Calculations with PBEsol in GPAW 26.7.0 were used to determine at which strain along [001] under uniaxial stress the volume per atom of Mn2ZnAl (P4/mmm) comes to 12.81 Å³, within 0.01 Å³. Runs are available at -1.6, -0.8, 0, +0.8 and +1.6 % and at no other settings, which means the setting in question can only be one of these.

The initial run is made at 0 % and gives 12.77 Å³.
It is known that stretching a crystal usually gives it more volume. With the current value too low, this pointed the search toward +1.6 %, and the run there gave 12.83 Å³.
Drawing a straight line through the two most recent points puts the target at roughly +1.07 %, and the run at +0.8 %, the nearest available setting, yields 12.80 Å³.
This lies within the tolerance, so the search ends here after three runs.